Which of these 13 crystals that contain silicon has a volume per atom of 22.42 Å³, give or take 0.40 Å³? We work through them one by one with r2SCAN runs in VASP. Here is the mean atomic mass for every candidate, known before the search:

```
candidate    structure  mean atomic mass (u)
Ti3TaSi2Ge2       Pmmm                  65.7
SiSn2Pb5           R3m                 162.7
SiSe2             Pa-3                  62.0
ZrTi2VSi8         Pmm2                  38.5
HfSi3PbO9        P-6c2                  43.9
Ni2SiGe        Heusler                  54.5
CdSiP2           P-4m2                  50.6
ZrCoRuSi2        I-4m2                  61.5
Si3SnO8          P-4m2                  27.6
SiGe11            P3m1                  68.9
ZrTaVSi6            P2                  54.6
ZrHfSiGeO8         P-1                  41.5
Si5GePbC5           Cm                  40.0
```

For crystals that contain silicon, past results show mean atomic mass and volume per atom mostly rising together: a higher mean atomic mass, a larger volume per atom. That steers the search.

1. SiSe2 goes first and gives 19.50 Å³.
2. Below target. Next is Ti3TaSi2Ge2, with a higher mean atomic mass (65.7 u). Result: 15.56 Å³.
3. That went the wrong way for Ti3TaSi2Ge2. Mean atomic mass clearly isn't the whole story, but the search goes on. Since the result was too low, we chose SiGe11, with a higher mean atomic mass of 68.9 u. It gave 22.59 Å³.

So this crystal is the one the search was after. Done after three runs.